We sought the share of Cl replaced by Br at which the band gap of LiH2ClO (Cmcm) reaches 5.144 eV, within 0.040 eV. The band gap was calculated with PBE+D2 in Quantum ESPRESSO. All structures were first relaxed with PBEsol. Only 0, 25, 50, 75 and 100 % are available as settings for the runs.

Starting at 0 %, we obtain 5.688 eV.

The result of the first run was too high. That run used a setting at the end of the range, so only one side was left to search. With 50 %, the value was 5.159 eV. The result is close enough to 5.144 eV, so no further runs were needed.